We search 9 crystals that contain bismuth for a Young's modulus of 73.37 GPa, within 2.00 GPa, using PET-OMAD-S calculations in UPET, one candidate after another. From earlier calculations, the mean nearest-neighbour distance is already known for each candidate:

```
candidate    structure  mean nearest-neighbour distance (Å)
BaMg2BiAs         C2/m                                2.891
LiPd2Bi        Heusler                                2.793
CaPb2BiAs         P3m1                                3.056
AgPtBi2          P-3m1                                2.822
AlGa2Bi3         P-3m1                                2.974
Mg12BiAs6P        R-3m                                2.657
BiSb         NiAs type                                3.169
Cu3Au3Sn5Bi       P3m1                                2.677
Mg4Ag4BiSb3      P-43m                                2.804
```

To pick the next candidate, we use a trend seen in earlier results for crystals that contain bismuth: a larger mean nearest-neighbour distance mostly comes with a lower Young's modulus.

1. First, BiSb is calculated, giving 45.45 GPa.
2. Since the result is too low, we pick a crystal with a smaller mean nearest-neighbour distance, namely AlGa2Bi3 (2.974 Å), and get 12.00 GPa.
3. Contrary to the rule of thumb, the result for AlGa2Bi3 lies further from the target, which shows that mean nearest-neighbour distance is not all that matters. We carry on. With the value below the target, Mg12BiAs6P is chosen for its smaller mean nearest-neighbour distance of 2.657 Å. It yields 73.94 GPa.

That is within the tolerance, so this crystal is the answer, found after three runs.